Screen of crystals of four elements by effective hole mass

The target is an effective hole mass of 1.33 mₑ, with a tolerance of 0.07 mₑ, among 13 crystals of four elements. Each candidate is calculated in turn with WC in Quantum ESPRESSO. All structures were first relaxed with r2SCAN, and these relaxed structures were used here. The table below lists the minimum direct gap of each candidate, taken from earlier calculations.

| candidate | minimum direct gap (eV) |
|---|---|
| Ta2PbBi2O9 (I4/mmm) | 2.63 |
| LaScAl2O6 (P-3m1) | 3.70 |
| SrAlSnH (P3m1) | 1.22 |
| SrTi2PbO6 (P4/mmm) | 1.61 |
| ZrHfPb2O6 (R3m) | 2.97 |
| La2YAl3O9 (P-3m1) | 3.42 |
| LaAl2BiO6 (P-3m1) | 2.47 |
| Tl3SeO4F (I4/mcm) | 2.86 |
| Mg4SiGeO8 (P3m1) | 3.99 |
| TiGeN2O (Cc) | 2.69 |
| HgSn2C3N6 (C2/m) | 1.66 |
| Al2AgAuO4 (P-6m2) | 1.83 |
| Mg2Cd4Se3S3 (P3m1) | 0.88 |

Among crystals of four elements, a larger minimum direct gap has mostly gone with a larger effective hole mass in earlier results, and the search uses this as a guide. Starting with La2YAl3O9, the calculation gives 0.83 mₑ. With the result too low, Mg4SiGeO8 follows, having a larger minimum direct gap of 3.99 eV. It gives 3.69 mₑ. A linear estimate from the last two results gives a minimum direct gap of about 3.52 eV. With 3.70 eV, LaScAl2O6 is the closest of the remaining crystals, and it yields 1.65 mₑ. Outcome of the search: no match. From the guiding rule and the results so far, the minimum direct gap sought is between 3.42 eV and 3.70 eV. Among the candidates that remain untried, none has a value in this range. Of all the computed crystals, LaScAl2O6 came closest, at 1.65 mₑ.